Elastic constant C33 among crystals of space group P4/mmm

Out of 12 crystals of space group P4/mmm, we want the one with an elastic constant C33 of 237.2 GPa, within 10.0 GPa. Calculations use MACE-MPA-0+D3(BJ) in MACE 0.3.16 and treat one candidate at a time. Earlier calculations give the volume per atom of each candidate, as listed in the table below.

<table>
<tr><th>candidate</th><th>volume per atom (Å³)</th></tr>
<tr><td>Yb2SO</td><td>17.42</td></tr>
<tr><td>NaLaTi2O6</td><td>11.74</td></tr>
<tr><td>LaLuAl2O6</td><td>10.25</td></tr>
<tr><td>BaCaSn2O6</td><td>13.78</td></tr>
<tr><td>Na2TaNbO6</td><td>12.57</td></tr>
<tr><td>TaNbTl2O6</td><td>13.55</td></tr>
<tr><td>K2CdH2Br2</td><td>24.86</td></tr>
<tr><td>BaTi2SnO6</td><td>12.50</td></tr>
<tr><td>KLaSn2O6</td><td>13.57</td></tr>
<tr><td>NaLaHf2O6</td><td>13.63</td></tr>
<tr><td>K2ZnH2Br2</td><td>22.52</td></tr>
<tr><td>NaLaZr2O6</td><td>14.15</td></tr>
</table>

In earlier work on crystals of space group P4/mmm, crystals with a larger volume per atom mostly had a lower elastic constant C33. We rely on this trend, within crystals of space group P4/mmm, to pick the next candidate.

Our first candidate, KLaSn2O6, gives 299.5 GPa. That is too high, so the next candidate has a larger volume per atom: NaLaZr2O6, with 14.15 Å³. It gives 335.1 GPa. Against the expected trend, NaLaZr2O6 takes us further from the target. The volume per atom alone does not decide the outcome, and we go on. Since the result is too high, I moved to Yb2SO, whose volume per atom is larger at 17.42 Å³. The result is 231.3 GPa. The search ends here, since this is the crystal we wanted.